Target: a band gap of 0.68 eV within 0.01 eV for MoSeS (P-6m2). Variable: strain along [0001] under uniaxial stress. Calculations: LDA, FLEUR. Structures: relaxed with PBE+D3(BJ) before these calculations. Only the settings -1, -0.5, 0, +0.5 and +1 % are available for calculation.

At 0 %, the first run gives 0.65 eV. The value is too low. One run does not give the direction, so a second run follows at +1 %: 0.71 eV. By a straight line through the last two points, the target lies at about +0.50 %. Next run at +0.5 %, the nearest possible setting, gives 0.68 eV. The result lies within the tolerance around the target 0.68 eV. The search stops after three runs.